Calculations with PBE in SIESTA are used to find out at which share of Se replaced by As the gap between filled and empty levels of Ge2Se3S (C2) equals 0.254 eV, within 0.080 eV. The atomic positions and cell shapes come from an earlier relaxation with r2SCAN. Only the following settings are available for runs: 0, 4.17, 8.33 and 16.67 %.

A first calculation at 16.67 % yields 0.110 eV.

An initial calculation at the limit of the range gave a value below the target. Only settings in one direction are therefore left, and 4.17 % follows with 0.565 eV.

Between 4.17 % and 16.67 % the value must pass the target. Trying 8.33 %, we get 0.521 eV.

No setting meets the target of 0.254 eV. Its value lies between the results for the neighbouring settings 8.33 % and 16.67 %, but both miss the tolerance. The nearer one is 16.67 %, which gives 0.110 eV. Interpolating linearly between them, the target would be reached at about 13.7 %.